The question is at which biaxial strain in the (0001) plane the volume per atom of LaLuRu6Si4 (P6/mmm) reaches 16.02 Å³, within 0.03 Å³. It is answered by r2SCAN calculations in VASP 6.6.1. No settings other than -3, -2, -1 and 0 % are accessible for the runs.

A starting run at 0 % yields 16.20 Å³.

Because stretching a crystal usually gives it more volume, a value that is too high indicates on which side the next setting should lie. The setting -1 % was taken and yielded 16.02 Å³. The result lies close enough to the target, and no further runs are needed. In total, two runs were made.